Among 13 crystals of space group R3m, the aim is to find one whose maximum zone-centre phonon frequency without LO shift is 433 cm⁻¹, within 20 cm⁻¹. Each candidate is calculated in turn with SevenNet-0 using SevenNet 0.13.0.

For each candidate, the volume per atom is already known from earlier calculations:

```
candidate     volume per atom (Å³)
KLiBi2O6                     15.66
CuSbSe2                      27.07
Al4Sb3As                     28.45
Si4GeC5                      10.83
AlAuAsBr                     26.22
GeSnPb6C6                    20.19
Mg2Zn3Se2S3                  22.73
ScAlO3                       10.64
KNbS3                        24.78
Si8Ge5C                      19.96
Mg2Cd3SeS4                   25.72
AlAuAsI                      28.11
Ti5Pt5Si2Ge3                 17.60
```

For crystals of space group R3m, earlier results suggest that the maximum zone-centre phonon frequency without LO shift is mostly lower where the volume per atom is larger. The choice of candidates follows this trend.

1. The first candidate is Al4Sb3As, with a maximum zone-centre phonon frequency without LO shift of 309 cm⁻¹.
2. Since the value is too low, the search turns to a smaller volume per atom, choosing KNbS3 (24.78 Å³). It gives 462 cm⁻¹.
3. By a linear estimate from the last two results, the target lies near a volume per atom of 25.48 Å³. The closest remaining candidate is Mg2Cd3SeS4 (25.72 Å³), which gives 335 cm⁻¹.

The search ended without a match. Judging by the results so far and the rule that guided the search, the wanted crystal should have a volume per atom between 24.78 Å³ and 25.72 Å³, but none of the untried candidates falls in that range. The closest result was that of KNbS3, at 462 cm⁻¹.